Tuning the mean nearest-neighbour distance of NaYF4 (R-3m) through the pressure

The question was at which pressure the mean nearest-neighbour distance of NaYF4 (R-3m) reached 2.194 Å, within 0.002 Å. We answered it with LDA calculations in GPAW 26.7.0. We could run the calculations at 0, 2.5, 5 and 7.5 GPa and at no other settings.

The first run was at 5 GPa. It gave 2.182 Å. We had a value that was too low. The physics was clear: pressure usually brings the atoms closer together. So 2.5 GPa came next. Its result was 2.195 Å.

The result was close enough to the target of 2.194 Å. The search ended after two runs. By interpolation, exactly 2.194 Å corresponded to about 2.69 GPa.